The question is which biaxial strain in the (0001) plane brings the band gap of MgZnO2 (R-3m) to 2.88 eV, within 0.01 eV. Calculations with LDA in VASP answer it. The available settings are -1.5, -1, -0.5 and 0 %. No others can be run.

At 0 %, the first result is 2.84 eV. The first setting lay at the edge of the range. The resulting value was too low. The search could only continue in one direction. It continued with -1 %. The value there is 2.91 eV.

The linear estimate from the last two runs is about -0.57 %. The closest setting on offer is -0.5 %. The result is 2.88 eV. This meets the target of 2.88 eV within the tolerance. The search stops after three runs.